Which of 14 crystals of space group R3m has a minimum direct gap of 2.372 eV, within 0.080 eV? The minimum direct gap is calculated with PBE in Quantum ESPRESSO, one candidate at a time. The geometries were taken from an earlier relaxation with PBE+D3(BJ).

The table below gives the known mean atomic mass of every candidate.

```
candidate  mean atomic mass (u)
WS2                        82.7
VBiC2                      71.0
MoS2                       53.4
ScSbTe2Se                 100.2
Al2SeS                     41.2
YBiTe3                    136.1
SbAsTe2Se                 106.2
LaYGeI2                   110.8
InTe                      121.2
MoSe2                      84.6
TaBiC2                    103.5
AlBiO3                     56.8
BiSbTeSe2                 123.3
InSe                       96.9
```

For crystals of space group R3m, earlier results indicate that the minimum direct gap is mostly smaller where the mean atomic mass is higher. The choice of candidates follows this.

We start with MoS2, which gives 1.777 eV. This is too low, so a crystal with a lower mean atomic mass is next: Al2SeS, with a mean atomic mass of 41.2 u. It gives 2.381 eV. The crystal matches the target value 2.372 eV within the tolerance, which ends the search.